This section traces a search for the biaxial strain in the (100) plane at which the volume per atom of CoSO4 (Cmcm) equals 11.2 Å³, within 0.1 Å³, based on PBE calculations performed in Quantum ESPRESSO. Calculations are available only at the following settings: -2.4, -1.2, 0, +1.2 and +2.4 %.

A first calculation at +2.4 % gives a value of 12.0 Å³. The current value is too high, and the physics offers a clear guide here: stretching a crystal usually gives it more volume. Following this, the search turns to 0 %, where the value is 11.6 Å³. A linear estimate from the last two results places the target near −2.4 %. We therefore run at −2.4 %, the closest available setting, and obtain 11.2 Å³. With the result now inside the tolerance, the search ends. It required three runs in all.